**Locating a crystal of required band gap among crystals that contain arsenic**

Among 12 crystals that contain arsenic we look for a crystal whose band gap is 0.67 eV to within 0.10 eV. Each candidate is calculated separately with r2SCAN+D3(BJ), using VASP.

Values of formation energy, known from earlier calculations, are as follows for each candidate.

\begin{tabular}{lrr}
\hline
candidate & structure & formation energy (eV/atom) \\
\hline
Bi7As & R3m & 0.023 \\
As2I2F11 & C2 & -1.994 \\
AsCl3 & P2\_12\_12\_1 & -0.876 \\
AlB3AsN3 & Pmm2 & -0.481 \\
ScIn2Sb2As & P-6m2 & -0.339 \\
Ga2In2AsP3 & Pm & -0.370 \\
TiAs2O6F2 & P-3m1 & -2.059 \\
SbAs3Te4Se2 & Pm & -0.075 \\
Al3B3As2N4 & P3m1 & -0.197 \\
Sb2AsTeSe & C2/m & -0.108 \\
Al4In3As3P4 & R3m & -0.497 \\
Ga2SbAs & P-4m2 & -0.287 \\
\hline
\end{tabular}

For crystals that contain arsenic, earlier results suggest that a higher formation energy usually comes with a smaller band gap, so the choice follows that trend. The calculation for Bi7As, the first candidate, gives a band gap of 0.00 eV. A candidate with a lower formation energy should bring the value up. The next one is ScIn2Sb2As, whose formation energy is -0.339 eV/atom, and it gives 0.00 eV. The value is too low. Moving to a lower formation energy, we calculate AsCl3, whose formation energy is -0.876 eV/atom, and obtain 4.16 eV. A linear estimate places the target near a formation energy of -0.425 eV/atom. The next candidate is Ga2In2AsP3 (-0.370 eV/atom), the closest of those remaining, with a result of 0.71 eV. Since this value is within the tolerance of the target, the crystal is the one sought, found after four runs.